### Biaxial strain in the (100) plane as a control on the effective hole mass of SrTiSnPbO6 (I-4)

Calculations with LDA in GPAW serve to locate the biaxial strain in the (100) plane at which SrTiSnPbO6 (I-4) reaches an effective hole mass of 1.23 mₑ, within 0.01 mₑ. Runs are possible at -0.75, 0, +0.75 and +1.5 % only, so the answer has to be one of these settings.

The search begins at +1.5 %, with a result of 1.15 mₑ. With the first setting already at the limit of the range and its result too low, every remaining candidate lies on one side. Next in line is 0 %, with a result of 1.26 mₑ. Linear estimation from the last two runs gives about +0.41 %. At +0.75 %, the closest setting available, the result is 1.21 mₑ. The search ends without a match. Settings 0 % and +0.75 % are neighbours and their results bracket 1.23 mₑ, yet both fall outside the tolerance. Of the two, +0.75 % comes closest at 1.21 mₑ. Linear interpolation puts the target at about +0.45 %.